The mean nearest-neighbour distance of TaAs2 (C2/m) is to be brought to 2.6244 Å, within 0.0005 Å, by choosing the thickness of a film with (100) faces. The calculations use UPET with PET-OMat-S. Calculations can be done at 4.1, 8.1, 12.2 and 16.2 Å and at no other setting.

A first calculation at 16.2 Å yields 2.6273 Å. A value that is too high at the outermost setting leaves a single direction open. The search therefore continues with 12.2 Å and obtains 2.6257 Å. The last step went the right way but not far enough, so the next run is at 8.1 Å, further on. It gives 2.6243 Å. This agrees with 2.6244 Å to within the tolerance, and the search is complete.